### Search among bismuth-doped crystals for a crystal with a given change in volume per atom

We search 8 bismuth-doped crystals for a change in volume per atom of 3.1 %, within 0.1 %, with one r2SCAN calculation in the unnamed plane-wave code per candidate.

The distance to the site's neighbours of each candidate, known from earlier calculations, is listed below.

| candidate | crystal structure | defect | mean distance to neighbours (Å) |
|---|---|---|---|
| Ga2CuAsSe2 | I-4m2 | Bi-doped, cell of 30 atoms | 2.6542 |
| NbSiAs | P4/nmm | Bi-doped, cell of 24 atoms | 2.9465 |
| Hf3N4 | I-43d | Bi-doped, cell of 28 atoms | 2.4492 |
| SiN2 | Pa-3 | Bi-doped, cell of 48 atoms | 2.1891 |
| CdCu2SnSe4 | I-42m | Bi-doped, cell of 32 atoms | 2.7624 |
| AlCd2AgTe4 | Pmm2 | Bi-doped, cell of 32 atoms | 2.7765 |
| LiMnPd2 | Heusler | Bi-doped, cell of 32 atoms | 2.7570 |
| Sr2RuO4 | I4/mmm | Bi-doped, cell of 35 atoms | 2.1034 |

Among bismuth-doped crystals, a larger distance to the site's neighbours has mostly gone with a smaller change in volume per atom in earlier results. The choice is guided by this. We start with Bi-doped CdCu2SnSe4, whose change in volume per atom comes out as 1.3 %. Too low. The next candidate has a smaller distance to the site's neighbours: Bi-doped SiN2, at 2.1891 Å, gives 4.8 %. The straight line through the last two results reaches the target near a distance to the site's neighbours of 2.4676 Å. The nearest candidate left is Bi-doped Hf3N4 (2.4492 Å), with 3.1 %. It is thus the crystal sought, identified after three runs.